Which of 13 crystals that contain silicon has a density of 1.8 g/cm³, within 0.2 g/cm³? The density is calculated for one candidate at a time with PBE in VASP 6.6.1.

The mean atomic mass of each candidate is listed below. These values are already known.

```
candidate,mean atomic mass (u)
SiC2 (Pm),17
MgSi3N2 (P6mm),23
Mn3Si (Fm-3m),48
Si3Br (Fm-3m),41
PdRu5Si (P4/mmm),91
Si3Sn4 (C2/m),80
TiMoSi6 (P4/mmm),39
MoSi7 (P-43m),37
SiB4 (Im-3m),14
Hf3Si2F (I4/mmm),102
Si2Bi2Se (P4/mmm),111
Si4B (P-62m),25
Zn2Ga3Si3N8 (P1),34
```

For crystals that contain silicon, earlier results link mean atomic mass and density. A higher mean atomic mass usually comes with a higher density. The next candidate is chosen on this basis. First comes MgSi3N2, with a density of 2.3 g/cm³. The value is too high. So the next pick is SiC2, whose mean atomic mass is lower, at 17 u. It gives 1.8 g/cm³. Its value meets the target of 1.8 g/cm³. This is the crystal that was looked for.